# Matching a required formation energy within crystals that contain aluminium

Sought: one of 13 crystals that contain aluminium with a formation energy of -0.3653 eV/atom, within 0.0200 eV/atom. Candidates are calculated one at a time with PET-OMAD-S in UPET. Known mean atomic mass of the candidates:

```
candidate        structure  mean atomic mass (u)
AlGa3B2N6               Cm                  28.5
Al2Ga2P3N             Amm2                  37.5
Al2In3As5             Imm2                  77.3
MgTiAl2N4            P-6m2                  22.8
ScAl3           Cu3Au type                  31.5
AlAg2Ru2As            P4mm                  86.6
Al4BiSbP2             Pmm2                  62.6
Zr2Al3In3            P-4m2                  76.0
Be2AlRh3             P-3m1                  59.0
AlGaIn2As4              Cm                  78.3
Al4As3P               Pmm2                  45.5
Al3Ga5InSb3As6        P31m                  75.5
GaAlAs2              I-42d                  61.6
```

For crystals that contain aluminium, earlier results link a higher mean atomic mass to a higher formation energy in most cases. The choice follows this rule.

First candidate: Al3Ga5InSb3As6. Its formation energy comes out as -0.2439 eV/atom.

The value lies above the target, so Al4BiSbP2 is chosen for its lower mean atomic mass, 62.6 u. It yields -0.2089 eV/atom.

Al4BiSbP2 gives a result further from the target, contrary to the rule of thumb. So more than mean atomic mass matters. Since the value lies above the target, I choose a crystal with a lower mean atomic mass. This is Al4As3P (45.5 u), which gives -0.4626 eV/atom.

The last two results, joined by a straight line, suggest a mean atomic mass of about 52.1 u. The nearest candidate still available is Be2AlRh3 at 59.0 u. It gives -0.7763 eV/atom.

The rule of thumb fails for Be2AlRh3, whose result lies further from the target. The mean atomic mass is not the only factor. To bring the value up, the next crystal needed a higher mean atomic mass. I took GaAlAs2, with 61.6 u, and the result was -0.3665 eV/atom.

That is close enough to the target, and this crystal is the one looked for.